Problem: find the pressure for which the calculated Fermi velocity of HfMoN2 (P-6m2) lies within 0.01 ×10⁵ m/s of 2.46 ×10⁵ m/s. Method: r2SCAN, in VASP. Only the following settings are available for runs: 0, 5, 10 and 15 GPa.

Starting at 0 GPa, we find 2.27 ×10⁵ m/s. An initial calculation at the limit of the range gave a value below the target. Only settings in one direction are therefore left, and 10 GPa follows with 2.40 ×10⁵ m/s. If the value changes linearly, the target lies at about 14.6 GPa. So we take 15 GPa, the nearest setting, and find 2.46 ×10⁵ m/s. We have reached the target of 2.46 ×10⁵ m/s within the tolerance, which ends the search.